Calculations with r2SCAN, performed in VASP, are used to find the biaxial strain in the (10-10) plane at which ScAlIn2O6 (R3) has a mean nearest-neighbour distance of 1.992 Å, allowing a deviation of 0.001 Å. Calculations are available only at the settings -1.2, 0, +1.2 and +2.4 %.

At 0 %, the first calculation yields 1.985 Å.

The value so far is too low. Since stretching a crystal usually moves its atoms apart, the next run used +1.2 %, which gave 1.992 Å. This meets the target of 1.992 Å within the tolerance, and the search concludes after two runs.